We determine the strain along [0001] under uniaxial stress at which Si7GeC8 (P3m1) has a mean nearest-neighbour distance of 1.8769 Å. The tolerance is 0.0010 Å. Calculations use PET-OMat-S as implemented in UPET 0.3.1. Calculations are available only at -2.25, -1.5, -0.75 and 0 %.

The initial setting is 0 %. It yields 1.9016 Å. The result to date is too high. The next step follows from the fact that stretching a crystal usually moves its atoms apart. Setting −0.75 % gives 1.8933 Å. A straight line through the last two runs reaches the target near −2.23 %. The nearest available setting is −2.25 %. It gives 1.8764 Å. This agrees with the target within the tolerance, and the search ends.